Finding the strain along [0001] under uniaxial stress that sets the uniaxial stress of Ta3Nb2VN6 (P-6)

We look for the strain along [0001] under uniaxial stress at which Ta3Nb2VN6 (P-6) has a uniaxial stress of -3.21 GPa, within 0.60 GPa. The runs use PBE in VASP. The search is limited to -1, -0.5, +0.5 and +1 %. Runs at other settings are not possible.

A first calculation at -1 % returns -5.90 GPa. The current value is too low, and more stretching needs more tensile stress. We therefore try +0.5 % and get 2.81 GPa. The linear estimate is about -0.54 %. We use -0.5 %, the nearest setting, and obtain -2.90 GPa. This lies within the tolerance of the target. The search took three runs.